The task is to find, among 11 crystals of four elements, a crystal whose effective electron mass is 0.610 mₑ to within 0.020 mₑ. Each candidate is calculated separately using VASP with PBEsol. For each candidate, the band gap from earlier calculations is listed below.

\begin{tabular}{lrr}
\hline
candidate & structure & band gap (eV) \\
\hline
LaSc2BiO6 & I-42m & 2.2 \\
Mg2Zn2TeSe3 & R3m & 0.4 \\
TiZn2PbO6 & R3 & 1.6 \\
ZnBeCd2Se4 & Pmm2 & 1.1 \\
Lu2YBiO6 & P4/mmm & 0.4 \\
CaLi2SiO4 & P3\_121 & 4.8 \\
TiZnIn2N4 & P-6m2 & 0.3 \\
Mg2Zn3CdO6 & R3 & 1.2 \\
AlGaIn2O6 & Pm & 1.3 \\
HfCd2SnO6 & P4/m & 1.0 \\
Al4Bi2SbAs & P-42m & 0.3 \\
\hline
\end{tabular}

I used a trend from earlier results for crystals of four elements. Those with a larger band gap mostly also have a larger effective electron mass.

Starting with AlGaIn2O6, I get 0.198 mₑ for the effective electron mass.

The value is too low. So the next pick is CaLi2SiO4, whose band gap is larger, at 4.8 eV. It gives 0.617 mₑ.

This meets the target: CaLi2SiO4 gives 0.617 mₑ, after two runs in total.